At which biaxial strain in the (001) plane does the minimum optical phonon frequency of Al4AsP3 (Amm2) come to 73.87 cm⁻¹, within 0.80 cm⁻¹? Runs with LDA in VASP were made to find out. Only the settings -3.6, -2.4, -1.2 and 0 % were available for the runs.

The first run, at 0 %, gave 82.42 cm⁻¹. After the first run at an extreme setting gave a value that was too high, the search was limited to settings on one side. The result for -1.2 % was 78.38 cm⁻¹.

From the last two runs, a linear estimate pointed to about -2.5 %. At -2.4 %, the nearest setting available, the result was 73.35 cm⁻¹. The value lay within the tolerance, which ended the search.